For CeO2 (fluorite), we want to find the biaxial strain in the (001) plane at which the minimum direct gap comes to 1.937 eV, within 0.008 eV. We answer this with calculations using PBE+D3 in GPAW. Only the following settings are open to us for calculations: -1, -0.5, 0, +0.5 and +1 %. Any answer must come from one of these.

To start, we run the calculation at 0 %. It gives 1.986 eV. The value is above the target. With only one result, we do not yet know which direction lowers it, so we try +1 % next and get 1.916 eV. If we draw a straight line through the last two results, it meets the target at roughly +0.70 %. We take the closest available setting, +0.5 %, and get 1.954 eV. Here no available setting gives the target. The neighbouring settings +0.5 % and +1 % give results on either side of 1.937 eV, yet both fall outside the tolerance. The nearest result comes from +0.5 %, which gives 1.954 eV. If we draw a straight line between the two results, it meets the target at about +0.72 %.

Here is a summary of each run in this example, in the same order as they were carried out.

```
strain (%)  minimum direct gap (eV)
0                             1.986
1                             1.916
0.5                           1.954
```